This search concerned the biaxial strain in the (001) plane needed for KIn2SbC (P4mm) to reach a mean nearest-neighbour distance of 2.655 Å, within 0.003 Å. The mean nearest-neighbour distance was calculated with PBE, using Quantum ESPRESSO. Runs could be performed only at -1.5, 0, +1.5 and +3 %.

At 0 %, the first run gave 2.617 Å.
The result up to this point had been too low. As stretching a crystal usually moves its atoms apart, +1.5 % lay on the side that should correct this, and it gave 2.636 Å.
A straight line through the last two runs reached the target at about +3.0 %. The nearest available setting was +3 %, which gave 2.656 Å.
This met the target within the tolerance, which concluded the search.

The runs were recorded as follows, listed in the order of execution.

```
strain (%)	mean nearest-neighbour distance (Å)
0	2.617
1.5	2.636
3	2.656
```